A target band gap among crystals of space group P3m1 that contain phosphorus

The search covers 12 crystals of space group P3m1 that contain phosphorus and seeks a band gap of 1.57 eV, within 0.07 eV. The band gap of each candidate is calculated separately with r2SCAN+rVV10 in VASP. Earlier calculations provide the volume per atom for all candidates. These values are collected below.

| candidate | volume per atom (Å³) |
|---|---|
| Ga3InAsP3 | 22.009 |
| Al3P2N | 16.765 |
| GaAlP2 | 20.246 |
| AlIn3P4 | 24.127 |
| GaB5PN5 | 9.259 |
| Ga3B3PN5 | 9.815 |
| AlIn2P3 | 23.679 |
| Al2GaP2N | 16.814 |
| In3B3P2N4 | 12.807 |
| Ga3AsP2 | 20.882 |
| Ga2PN | 15.463 |
| AlGaSbP | 24.510 |

Earlier results for crystals of space group P3m1 that contain phosphorus show that those with a larger volume per atom mostly have a larger band gap. This guides the choice of candidates.

The calculation for Al2GaP2N, taken first, yields 0.52 eV.

The result lies below the target. The search therefore moves to AlIn3P4, whose volume per atom is larger at 24.127 Å³, and obtains 1.56 eV.

This crystal fulfils the condition, which concludes the search.